Finding the shear strain between [110] and [001] that gives CaO (rock salt) a target band gap

We look for the shear strain between [110] and [001] at which CaO (rock salt) has a band gap of 6.953 eV, within 0.004 eV, and run DD-RSH-CAM calculations in VASP to find it. All structures use geometries that r2SCAN relaxed beforehand. A run is possible at 0, +1.5, +3 and +4.5 %, and at no setting in between or beyond.

We start at 0 % and obtain 6.982 eV.

A value that is too high at the outermost setting leaves only one direction open. The search therefore tries +1.5 % next and obtains 6.956 eV.

That matches the target of 6.953 eV within the tolerance, and the search ends after two runs.